Crystals that contain rhenium with a target density of states near the Fermi level: a computational search

To identify which of 12 crystals that contain rhenium has a density of states near the Fermi level of 0.409 states/eV per atom within 0.030 states/eV per atom, we compute the density of states near the Fermi level of individual candidates sequentially with r2SCAN in VASP 6.6.1. The crystal structures were relaxed beforehand with PBEsol. The candidates and their known mean atomic mass are listed as follows.

```
candidate   structure  mean atomic mass (u)
Sr2VReO6        Fm-3m                 50.84
NbReSi          P-62m                102.40
YRe2SiC          Cmcm                100.28
YReSi          P4/nmm                101.07
TaReMoP3         Amm2                 92.67
Re7W             Pmmm                185.91
Be4GaRe         F-43m                 48.66
ReMoO6         P4/mmm                 47.27
TaReSi2Pb2       C2/m                139.62
GaCoRe2       Heusler                125.27
Fe3Pt2Re3        Amm2                139.54
RuRe             R-3m                143.64
```

Among crystals that contain rhenium, previous calculations indicate that a higher mean atomic mass generally accompanies a higher density of states near the Fermi level, and the selection is made accordingly.

The search starts with RuRe, which gives 0.939 states/eV per atom. The value lies above the target. The next candidate, Sr2VReO6, has a lower mean atomic mass of 50.84 u and gives 0.410 states/eV per atom. This crystal is therefore the one sought, and the search ends after two runs.